## Finding the pressure at which Cu5Br4F (I4/mmm) reaches a given minimum direct gap

The task is to find the pressure at which Cu5Br4F (I4/mmm) has a minimum direct gap of 1.03 eV, within 0.02 eV. For this, calculations are made with GFN1-xTB in tblite 0.8.0. It should be kept in mind that runs are possible at 0, 3, 6 and 9 GPa and at no other settings.

A value of 0.82 eV is found in the first run, which is made at 0 GPa.

The first run was made at an end of the range, and the value obtained was too low. Only the settings on one side therefore remain, so 3 GPa is tried next. It gives 0.90 eV.

A linear estimate from the last two runs puts the target at about 7.9 GPa. Since the nearest setting that can be used is 9 GPa, the next run is made there. It gives 1.06 eV.

The results at 3 GPa and 9 GPa lie on either side of the target. The next run is therefore made at 6 GPa, which lies between them, and 0.98 eV is obtained.

Settings 6 GPa and 9 GPa are neighbours, and their results enclose the target, 1.03 eV. Neither of them is close enough, so the search ends without a match. The best result, 1.06 eV, is given by 9 GPa. By linear interpolation, the target would be reached at about 7.9 GPa.